For CsK3Br4 (Im-3m), we look for the share of Br replaced by Se at which the maximum gap near the Fermi level equals 3.84 eV within a tolerance of 0.06 eV. The answer is found by running PBE calculations in VASP 6.6.1 at several settings. Runs can be carried out at 0, 6.25, 12.5 and 25 % and at no other settings.

The initial run is made at 12.5 % and gives 2.81 eV. Because the value falls short of the target and the right direction cannot be told from a single run, a second run is placed at 6.25 %, with the result 2.84 eV. The previous step was in the right direction but too small. A run further on, at 0 %, returns 3.83 eV. This is within the tolerance of the target, so the search ended here after three runs.

The runs described above are summarised in the table that follows, listed in the order in which they were run.

```
share replaced (%)	max. gap near the Fermi level (eV)
12.5	2.81
6.25	2.84
0	3.83
```